# Screening films with (11-20) faces for a wanted electron affinity

The question is which of 8 films with (11-20) faces reaches an electron affinity of 4.358 eV, to within 0.030 eV. Each candidate is calculated in turn using r2SCAN+D4 in VASP 6.6.1. The calculations used crystal structures that had been relaxed beforehand with PBE. Values of band gap from earlier calculations are collected for all candidates in the following table.

| candidate | crystal structure | film | band gap (eV) |
|---|---|---|---|
| LiGaSe2(11-20) | – | 8 Å, Se at the surface | 1.7 |
| GaInAsP(11-20) | P3m1 | 6.2 Å | 1.3 |
| MgCd2Te3(11-20) | P3m1 | 9.3 Å | 2.1 |
| Al8BiSbAs4P2(11-20) | – | 8 Å, Bi at the surface | 1.2 |
| Si3C(11-20) | P3m1 | 6.8 Å | 0.3 |
| Ga2InSb2As(11-20) | P3m1 | 6.6 Å | 0.5 |
| Ga3Sb2As(11-20) | P3m1 | 8.6 Å | 0.9 |
| GaInSb2(11-20) | P3m1 | 4.5 Å | 1.5 |

The next candidate was chosen using a trend from earlier results for films with (11-20) faces: a larger band gap mostly goes with a smaller electron affinity.

Starting with MgCd2Te3(11-20), the calculated electron affinity is 3.647 eV. This is too low, so a crystal with a smaller band gap is next: Ga3Sb2As(11-20), whose band gap is 0.9 eV. It gives 3.988 eV. Since the value is too low, the next candidate is Si3C(11-20), with a smaller band gap of 0.3 eV. Its result is 4.523 eV. The last two results give a linear estimate of about 0.5 eV for the band gap. Among the candidates left, Ga2InSb2As(11-20) is closest with 0.5 eV, and its result is 4.457 eV. The closest result in this search was 4.457 eV for Ga2InSb2As(11-20). Based on the rule used and on all results so far, the wanted crystal needs a band gap between 0.5 eV and 0.9 eV, and none of the remaining candidates has one. The search therefore ends without finding it.